# Finding a crystal of a chosen density of states near the Fermi level among crystals of space group P6/mmm

Target: a density of states near the Fermi level of 0.321 states/eV per atom, within 0.010 states/eV per atom, among 11 crystals of space group P6/mmm. Each candidate is calculated in turn with LDA in GPAW.

Earlier calculations give the following values of mean nearest-neighbour distance for the candidates.

| candidate | mean nearest-neighbour distance (Å) |
|---|---|
| CaZn5 | 2.608 |
| TiNbB4 | 1.960 |
| InAu | 2.835 |
| Ta | 2.672 |
| RbC8 | 1.604 |
| LuB2 | 2.086 |
| YC2 | 1.965 |
| HfNbB4 | 2.003 |
| NaAu2 | 2.757 |
| SrAl2 | 2.884 |
| ZrNbB4 | 2.011 |

Earlier results for crystals of space group P6/mmm show that those with a larger mean nearest-neighbour distance mostly have a higher density of states near the Fermi level. This was used to guide the choice.

TiNbB4 is calculated first. Its density of states near the Fermi level comes out as 0.232 states/eV per atom.

The value lies below the target. A larger mean nearest-neighbour distance is therefore sought, and LuB2, at 2.086 Å, gives 0.288 states/eV per atom.

The result is too low, so a crystal with a larger mean nearest-neighbour distance is taken next: CaZn5, with 2.608 Å. It gives 0.319 states/eV per atom.

With this, a crystal matching the target of 0.321 states/eV per atom is identified. The search ends here.